**Identifying a crystal with a specified effective hole mass among crystals that contain nitrogen**

We looked for an effective hole mass of 0.426 mₑ, within 0.050 mₑ, among 8 crystals that contain nitrogen. One candidate at a time was calculated with PBEsol in Quantum ESPRESSO. The crystal structures had been relaxed beforehand with a different method, LDA.

For each candidate, the band gap has been calculated previously. The values are collected below.

| candidate | band gap (eV) |
|---|---|
| Ga4InN5 (R3m) | 0.724 |
| ScInN2 (R-3m) | 1.846 |
| Mg4Si3GeN8 (P1) | 3.874 |
| Mg2SiGeN4 (Pc) | 3.604 |
| Zn2SiGeN4 (Pc) | 2.830 |
| KLi2BN2 (I4/mmm) | 3.501 |
| ScIn5N6 (P31m) | 0.721 |
| Si2GeN4 (P2_1/m) | 3.818 |

Among crystals that contain nitrogen, a larger band gap mostly goes with a larger effective hole mass, according to earlier results. We use this to guide the search.

For the first candidate, Si2GeN4, the effective hole mass came out as 1.127 mₑ. The value was too high. The next candidate, Zn2SiGeN4, has a smaller band gap of 2.830 eV, and it gave 1.036 mₑ. To lower the result, the next candidate needed a smaller band gap. Ga4InN5, with 0.724 eV, gave 0.427 mₑ. It is therefore the crystal that was looked for. The search required three runs.